Among 16 crystals of space group R3 that contain oxygen, a crystal with a bulk modulus within 4.0 GPa of 76.3 GPa is sought. Each candidate is calculated in turn with PET-OMat-S, using UPET 0.3.1.

The table below lists the volume per atom of each candidate from earlier calculations.

```
candidate   volume per atom (Å³)
Ti2CoNiO6                  10.46
ZrTi2MnO6                  11.52
LiHf2FeO6                  11.60
LaFe2BiO6                  12.70
VMnCrAlO6                  10.19
YCr2BiO6                   12.93
SrScMnFeO6                 11.46
YFeBi2O6                   14.48
Li2TaSbO6                  10.74
LaScBi2O6                  15.92
LaFe2SbO6                  12.75
Al2FeRuO6                   9.87
Al2FeBiO6                  10.56
SrMnFeAsO6                 12.26
TiFe2RuO6                  10.72
Al2RuBiO6                  10.77
```

Since earlier results for crystals of space group R3 that contain oxygen mostly pair a larger volume per atom with a lower bulk modulus, the candidates are chosen accordingly. A first calculation for VMnCrAlO6 gives 183.9 GPa. Being above the target, this calls for a larger volume per atom. YFeBi2O6, at 14.48 Å³, gives 91.5 GPa. This lies above the target. With its larger volume per atom of 15.92 Å³, LaScBi2O6 is calculated next and gives 77.7 GPa. This crystal meets the target of 76.3 GPa within the tolerance, and the search stops.